### Locating a required ionisation energy among sheets that contain hafnium

Among 9 sheets that contain hafnium, a crystal with an ionisation energy of 6.396 eV, within 0.020 eV, is sought. Candidates are calculated one after another with HSE03, using VASP. The underlying structures are those obtained from an earlier relaxation with PBEsol. Values of the band gap from earlier calculations are available for all candidates and are collected below.

```
candidate,band gap (eV)
Hf3SnSe7S,0.7
ZrHf3Se7S,1.0
Zr2Hf4Se7S5,1.2
ZrHf2Se6,0.9
ZrHf2S6,1.7
HfS3,1.7
ZrHfS6,1.7
Zr2Hf4Se11S,1.0
HfSeS,1.2
```

Earlier results show a trend for sheets that contain hafnium: those with a larger band gap mostly have a higher ionisation energy. Candidates are chosen with this in mind. The first candidate is ZrHf3Se7S, with a calculated ionisation energy of 5.925 eV. Because the result lies below the target, the choice falls on a crystal with a larger band gap, namely HfS3 (1.7 eV). The calculated value is 6.379 eV. The result matches the target of 6.396 eV within the tolerance, so this crystal is the one sought, found after two runs.